# A search for a given minimum direct gap among crystals that contain scandium

We search 12 crystals that contain scandium for a minimum direct gap of 0.511 eV, within 0.100 eV, using optB88-vdW calculations in CP2K, one candidate after another. The crystal structures were relaxed beforehand with r2SCAN, a different method from the one used for these values. Known in advance is the mean atomic mass of each candidate, as listed here:

```
candidate           mean atomic mass (u)
Sc3AlN4 (R-3m)                     27.23
Sc3AlN4 (P2_1/m)                   27.23
Sc2GaN3 (I4/mmm)                   33.61
YScInN3 (Imm2)                     48.45
Sc2AlN3 (I4/mmm)                   26.49
La2ScAlO6 (P4/mmm)                 44.58
Sc4InN5 (I4/m)                     36.47
Rb2KScF6 (Fm-3m)                   36.90
Sc2InN3 (I4/mmm)                   41.13
ScGaIn4N6 (Cm)                     54.83
Lu2YScO6 (R3)                      57.98
Sc2GeS4 (I-4m2)                    41.54
```

For crystals that contain scandium, the mean atomic mass and the minimum direct gap mostly rise together in earlier results, with a higher mean atomic mass going with a larger minimum direct gap. The choice below follows this. First, Sc3AlN4 (R-3m) is calculated, giving 1.548 eV. That is too high, so the next candidate should have a lower mean atomic mass: Sc2AlN3, with 26.49 u. It gives 0.467 eV. That is within the tolerance, so this crystal is the answer, found after two runs.